Among 8 films with (11-20) faces that contain phosphorus, the task is to identify a crystal whose electron affinity equals 4.093 eV within 0.030 eV. Each candidate in turn is calculated with PBE in Quantum ESPRESSO 7.5. Earlier calculations provide the mean nearest-neighbour distance of each candidate, and the table below summarises them.

```
candidate         crystal structure    film  mean nearest-neighbour distance (Å)
BP(11-20)                  wurtzite  14.4 Å                                 1.93
Ga2AsP(11-20)                  P3m1   5.9 Å                                 2.39
In3AsPN(11-20)                 P3m1   4.0 Å                                 2.32
In2AsP(11-20)                   R3m   4.3 Å                                 2.55
GaIn2As2P(11-20)               P3m1   4.2 Å                                 2.48
B2PN(11-20)                    P3m1   4.3 Å                                 1.60
Ga2BiP(11-20)                   R3m   8.4 Å                                 2.48
AlGaInP3(11-20)                P3m1   8.0 Å                                 2.39
```

Earlier results for films with (11-20) faces that contain phosphorus indicate that a larger mean nearest-neighbour distance mostly goes together with a smaller electron affinity. The choice of candidates was based on this. Starting with B2PN(11-20), the calculated electron affinity is 5.221 eV. This is too high, so a crystal with a larger mean nearest-neighbour distance is tried next: In3AsPN(11-20), whose mean nearest-neighbour distance is 2.32 Å. It gives 3.857 eV. The value falls short of the target, and the search therefore moves to a smaller mean nearest-neighbour distance. For BP(11-20), with a mean nearest-neighbour distance of 1.93 Å, the result is 4.409 eV. At this point the search comes to an end without a match. Taken together, the results so far and the rule that guided the search place the wanted crystal at a mean nearest-neighbour distance between 1.93 Å and 2.32 Å, yet none of the candidates not yet tried falls in that interval. The closest result was that of In3AsPN(11-20), at 3.857 eV.